At which share of N replaced by O does La4B2N5 (C2/m) have a lattice parameter c of 9.1503 Å? A deviation of up to 0.0030 Å is accepted. The search uses SevenNet-l3i5 calculations run in SevenNet 0.13.0. Calculations can be performed at 0, 40, 60, 80 and 100 % and at no other setting.

The first setting is 80 %. It yields 9.0659 Å. This value is too low. One run does not show which way to go. A second run is therefore made at 100 %. It gives 8.9328 Å. A straight line through the last two runs reaches the target at about 67 %. The nearest available setting is 60 %. It gives 9.1435 Å.

The result moved toward the target but did not reach it. So the search continues to 40 %. It gives 9.1522 Å. This lies within the tolerance. The search ends after four runs. The exact target of 9.1503 Å corresponds to about 44.4 %. This follows from interpolation between runs.